Calculations with r2SCAN+rVV10 in the unnamed code are used to find the share of Mn replaced by Re at which the net spin moment per atom of Mn3CdGe2 (P6/mmm) equals 1.6 μB to within 0.1 μB. Calculations are restricted to the settings 0, 33.3, 50 and 83.3 %.

Run 1 at 50 %: 0.9 μB.

The result lies below the target. A second run at 33.3 % is made to find the direction and yields 1.2 μB.

The last two runs, joined by a straight line, point to roughly 11 %. Run at 0 %: 1.5 μB.

That meets the target of 1.6 μB within the set tolerance, so no further runs are needed.